Finding the biaxial strain in the (0001) plane at which Zn3TeO6 (R3) has the desired band gap

Calculations with PBEsol, run in VASP, are used to find the biaxial strain in the (0001) plane that gives Zn3TeO6 (R3) a band gap of 1.242 eV within 0.003 eV. Runs may be made at -3.6, -2.4, -1.2 and 0 %. No other settings are possible.

At 0 %, the first calculation yields 1.160 eV. The first value, obtained at the extreme setting, falls short of the target. Only one side is left open, and the next run, with -2.4 %, gives 1.242 eV. This value meets the tolerance, and no further runs are needed.